For CoIr (NiAs type), the question is which biaxial strain in the (0001) plane gives a volume per atom of 13.2 Å³, within 0.1 Å³. Calculations with PET-OMat-S, run in UPET, are used to answer it. For this question, results exist at 0, +1.2, +2.4 and +3.6 % only.

The first run, at +2.4 %, gives 13.4 Å³.

The value so far is too high. Since stretching a crystal usually gives it more volume, the next setting to try is +1.2 %, which gives 13.2 Å³.

This is close enough to 13.2 Å³ to stop, after two runs in total.